# Finding the biaxial strain in the (010) plane that gives Li4BrCl3 (C2/m) the desired strain normal to the plane

The aim here is to find the biaxial strain in the (010) plane at which the strain normal to the plane of Li4BrCl3 (C2/m) reaches 1.5 % within 0.1 %, using PBEsol calculations in VASP 6.6.1. Runs are available at -2.4, -1.2, +1.2 and +2.4 % and at no other settings, which means the setting in question can only be one of these.

Starting at +2.4 %, the calculation gives -1.2 %. It is known that a crystal that is stretched in a plane usually gets thinner across it. With the current value too low, this pointed the search toward +1.2 %, and the run there gave -0.6 %. Drawing a straight line through the two most recent points puts the target at roughly -3.0 %, and the run at -2.4 %, the nearest available setting, yields 1.5 %. After three runs, the setting -2.4 % gives 1.5 % and thus meets the target of 1.5 %.

The following table gathers these runs, ordered as they were performed.

| strain (%) | normal strain (%) |
|---|---|
| 2.4 | -1.2 |
| 1.2 | -0.6 |
| -2.4 | 1.5 |